The search covers 10 crystals that contain gallium and looks for a band gap of 0.50 eV ± 0.04 eV. Each candidate gets its own LDA calculation in CP2K 2026.2. These calculations use structures relaxed earlier with PBE. Already known for each candidate is the mean atomic mass, listed here:

| candidate | mean atomic mass (u) |
|---|---|
| Sc3GaN4 (I4/mmm) | 32.6 |
| Sc3GaN4 (P6_3mc) | 32.6 |
| GaNi2As (Pmn2_1) | 65.5 |
| Sc2AlGaIn2N6 (Cm) | 41.7 |
| Ga4Sb3P (Amm2) | 84.4 |
| Ga2CoAg (Amm2) | 76.6 |
| GaInN2 (P4/mmm) | 53.1 |
| Al4GaSb5 (Cm) | 78.6 |
| Ga3In3B2N8 (Cm) | 43.0 |
| Ga2In2As3N (R3m) | 76.0 |

The choice follows a trend seen in earlier results for crystals that contain gallium. Those with a higher mean atomic mass mostly have a smaller band gap. For Ga2In2As3N, the first candidate, the calculation gives 0.00 eV. Since the value is too low, we choose GaInN2, whose mean atomic mass is lower at 53.1 u. Its result is 0.00 eV. The result falls short of the target. We move to a lower mean atomic mass and pick Sc3GaN4 (I4/mmm) (32.6 u), which gives 0.47 eV. The value falls within the tolerance, which makes this the crystal the search looks for.